**Search for a specified formation energy among crystals that contain germanium**

Which of 14 crystals that contain germanium has a formation energy of -1.78 eV/atom, to within 0.10 eV/atom? To answer this, the formation energy is calculated for individual candidates in turn, using SevenNet-0 in SevenNet. For each candidate, the volume per atom is already known from previous calculations and is listed below.

| candidate | volume per atom (Å³) |
|---|---|
| Mg2TiGeO6 (R3) | 10.3 |
| Zr3GeO8 (Pmmm) | 12.5 |
| Ni4Si3Ge (R3) | 11.8 |
| Si7GeC8 (P3m1) | 10.7 |
| CoNi3Si2Ge2 (Pm) | 12.7 |
| ThGeTe (I4/mmm) | 27.5 |
| SiGe2SnO8 (Pmmm) | 10.1 |
| Pd4SiGe (Pmn2_1) | 15.0 |
| GeSn4C3 (P-43m) | 18.8 |
| Zr3NbGe2C2 (Cmm2) | 20.3 |
| TiWSi2Ge2 (F222) | 14.8 |
| Si2GeP4 (P2_1/m) | 22.4 |
| GeBi2Te4 (I-4m2) | 34.5 |
| SiGe2SnO8 (Immm) | 10.0 |

The selection relies on a trend seen in earlier results for crystals that contain germanium: those with a larger volume per atom mostly have a higher formation energy.

1. Starting with TiWSi2Ge2, the calculation yields a formation energy of -0.38 eV/atom.
2. Since the result exceeds the target, the next candidate should have a smaller volume per atom. This is SiGe2SnO8 (Immm) (10.0 Å³), which gives -1.84 eV/atom.

This is the crystal that was sought, and the search ends.